This section determines the pressure at which the mean nearest-neighbour distance of BaSn2PbO6 (Pmm2) reaches 2.190 Å, within 0.003 Å. The question is answered by calculations with PBE in Quantum ESPRESSO. Only the settings 0, 4, 8 and 16 GPa are accessible to calculation.

The starting point is 8 GPa, which gives 2.175 Å.

It is known that pressure usually brings the atoms closer together. As the value at this stage is too low, the search proceeds to 4 GPa, which gives 2.189 Å. This value lies within the tolerance, and the search concludes.